To find the share of Sb replaced by As at which Al5Ga3Sb8 (Cm) has a mean nearest-neighbour distance of 2.4481 Å, within 0.0100 Å, a series of r2SCAN calculations was run in VASP. Only the settings 0, 12.5, 62.5, 75 and 100 % were available for the runs.

A first calculation at 12.5 % returns 2.6087 Å.

This is too high, and a single run does not show which direction to go, so a second run is made at 0 %. It gives 2.6651 Å.

A linear estimate from the last two results places the target near 48 %, so the next run is at 62.5 %, the closest available setting. It yields 2.5044 Å.

According to a straight line through the previous two runs, the target lies at about 84 %. At 75 %, the setting closest to this, the calculation gives 2.4815 Å.

From the last two runs, a linear estimate puts the target at about 93 %. The closest setting available is 100 %, and there the result is 2.4551 Å.

The value is close enough to the target, and the search ends after five runs.